# A crystal with a chosen maximum zone-centre phonon frequency without LO shift from among crystals of the NiAs type that contain tin

This search covers 10 crystals of the NiAs type that contain tin and targets a maximum zone-centre phonon frequency without LO shift of 322.6 cm⁻¹ within 5.0 cm⁻¹. The maximum zone-centre phonon frequency without LO shift is calculated for each candidate in turn, with PET-MAD-S 1.6 in UPET.

The table below gives the known mean atomic mass of every candidate.

<table>
<tr><th>candidate</th><th>mean atomic mass (u)</th></tr>
<tr><td>CuSn</td><td>91</td></tr>
<tr><td>PtSn</td><td>157</td></tr>
<tr><td>AlSn</td><td>73</td></tr>
<tr><td>GaSn</td><td>94</td></tr>
<tr><td>AuSn</td><td>158</td></tr>
<tr><td>SnPb</td><td>163</td></tr>
<tr><td>RhSn</td><td>111</td></tr>
<tr><td>PdSn</td><td>113</td></tr>
<tr><td>NiSn</td><td>89</td></tr>
<tr><td>InSn</td><td>117</td></tr>
</table>

We are guided by a trend from earlier results for crystals of the NiAs type that contain tin: a higher mean atomic mass mostly comes with a lower maximum zone-centre phonon frequency without LO shift. The first result, for PdSn, is 209.0 cm⁻¹. Since the value falls short, we try AlSn, whose mean atomic mass is lower at 73 u. It gives 325.2 cm⁻¹. With this result the crystal meets the target of 322.6 cm⁻¹, and we stop after two runs.